### Tuning the volume per atom of Cd4TeSe2S (Pmm2) by share of Cd replaced by Zn

The task is to find the share of Cd replaced by Zn at which the volume per atom of Cd4TeSe2S (Pmm2) reaches 27.03 Å³, within 0.30 Å³. This is determined by calculations with PBE in VASP. Only the settings 0, 25, 50, 75 and 100 % can be run.

The search starts at 0 %, with a result of 30.29 Å³.

Because the first run was made at an end setting and gave a value above the target, the search can continue on one side only. The next run uses 50 % and gives 27.04 Å³. This is within the tolerance, and the search ends.